We looked for a crystal with a substitution energy of 1.0 eV, within 0.1 eV, among 10 lithium-doped crystals. Each candidate was calculated in turn with PBEsol in GPAW 26.7.0.

Previous calculations supplied the change in volume per atom of all candidates, which are set out in the following table.

\begin{tabular}{lrrr}
\hline
candidate & crystal structure & defect & change in volume (\%) \\
\hline
BeGeP2 & I-42d & Li-doped, cell of 32 atoms & 1.458 \\
Be3Te2S & Cc & Li-doped, cell of 36 atoms & 1.075 \\
Al3NiCu & P-3m1 & Li-doped, cell of 30 atoms & 0.491 \\
Si2GeC & Pmm2 & Li-doped, cell of 32 atoms & -4.264 \\
AlAs & zinc blende & Li-doped, cell of 32 atoms & 0.198 \\
Al2Cu & I4/mcm & Li-doped, cell of 24 atoms & 0.604 \\
ZrCuSi2 & P4/nmm & Li-doped, cell of 32 atoms & 0.126 \\
Zn3Cd3SeS5 & Cm & Li-doped, cell of 24 atoms & -0.331 \\
ZnCd3Se4 & P-43m & Li-doped, cell of 32 atoms & 0.087 \\
MgCd4Te2Se3 & Cm & Li-doped, cell of 30 atoms & -1.380 \\
\hline
\end{tabular}

Among lithium-doped crystals, a larger change in volume per atom had mostly gone with a higher substitution energy in earlier results. The choice of candidates followed this trend.

Starting with Li-doped AlAs, the calculation gave 2.0 eV.

The value lay above the target. The next candidate therefore had a smaller change in volume per atom: Li-doped Zn3Cd3SeS5, with -0.331 %, which gave 0.0 eV.

A straight line through the last two results put the target at a change in volume per atom of about -0.067 %. Of the candidates left, Li-doped ZnCd3Se4 came nearest, at 0.087 %, and it gave 0.1 eV.

This was too low, so a crystal with a larger change in volume per atom was taken next: Li-doped ZrCuSi2, whose change in volume per atom was 0.126 %. It gave 0.3 eV.

At this stage the search was ended, having found no crystal that met the requirement. The guiding rule, applied to the results so far, called for a change in volume per atom between 0.126 % and 0.198 %. The untried candidates were examined and none lay within those bounds. Li-doped ZrCuSi2 had given the nearest result, with 0.3 eV.